Which of the crystals that contain carbon reaches a chosen minimum direct gap

Using G0W0@PBE in VASP, we calculate the minimum direct gap of 8 crystals that contain carbon one after the other until one reaches 4.299 eV within 0.200 eV. All structures enter these calculations after a prior relaxation with r2SCAN.

The table below gives the known mean atomic mass of each candidate.

\begin{tabular}{lrr}
\hline
candidate & structure & mean atomic mass (u) \\
\hline
CaZnC2O6 & R-3 & 22.55 \\
Si2CO6 & C2 & 18.24 \\
SiC & zinc blende & 20.05 \\
CaC2 & I4/mmm & 21.37 \\
CO2 & P3\_221 & 14.67 \\
SiC2 & P3m1 & 17.37 \\
RbZnCO3F & P-6m2 & 32.84 \\
GeC & P6\_3mc & 42.32 \\
\hline
\end{tabular}

The choice of the next candidate follows a trend seen in earlier results for crystals that contain carbon: a higher mean atomic mass mostly comes with a smaller minimum direct gap.

For SiC, our first candidate, the calculation yields 5.623 eV. Too high a value calls for a higher mean atomic mass. With 21.37 u, CaC2 fits, and its calculation yields 4.319 eV. The result meets the target of 4.299 eV, so this crystal is the one sought.